Calculations with PBE, run in GPAW, were used to find the biaxial strain in the (0001) plane that brings the minimum direct gap of NaNbO3 (R3m) to 3.604 eV, allowing a deviation of 0.005 eV. For this question the available runs cover -1.5, -0.75, 0, +0.75 and +1.5 % only.

The first run, at 0 %, gives 3.555 eV. The value lies below the target. With only one point it is unclear in which direction to move, so the next run is at -0.75 %. It gives 3.524 eV.

By a linear estimate from the last two runs, the target should lie near +1.19 %. Using the closest available setting, +1.5 %, gives 3.620 eV. As the target sits between the results at 0 % and +1.5 %, the next calculation uses +0.75 % from within that range, with the result 3.593 eV. Between the neighbouring settings +0.75 % and +1.5 % the result passes the target of 3.604 eV, but neither of them lands within the tolerance. The best available is +0.75 %, which gives 3.593 eV, and a straight line drawn between the two results meets the target at about +1.06 %.